Selection by minimum direct gap within a set of crystals of three elements

The question is which of 10 crystals of three elements has a minimum direct gap of 2.72 eV, within 0.10 eV. The minimum direct gap is calculated one candidate at a time with PBE+D3 in GPAW. The crystal structures were relaxed beforehand with PBEsol.

For every candidate, the mean atomic mass is known in advance. It is listed below.

\begin{tabular}{lrr}
\hline
candidate & structure & mean atomic mass (u) \\
\hline
CsPbF3 & cubic perovskite & 79.4 \\
TlAsO4 & I-4 & 57.2 \\
CaMgO2 & R-3m & 24.1 \\
CsPbI3 & cubic perovskite & 144.2 \\
CsPbBr3 & cubic perovskite & 116.0 \\
Si3Ge3N8 & Pm & 29.6 \\
Al2SbP & R3m & 51.7 \\
CsPbCl3 & cubic perovskite & 89.3 \\
AlGa2N3 & P6\_3mc & 34.7 \\
Si3GeO8 & C2 & 23.7 \\
\hline
\end{tabular}

Earlier results for crystals of three elements show that those with a higher mean atomic mass mostly have a smaller minimum direct gap. This trend guides the choice of candidates.

1. The search begins with CsPbBr3, which gives a minimum direct gap of 1.49 eV.
2. This is too low. A crystal with a lower mean atomic mass is next: CsPbF3, with 79.4 u. It gives 2.65 eV.

The tolerance is met by this crystal. The search took two runs in total.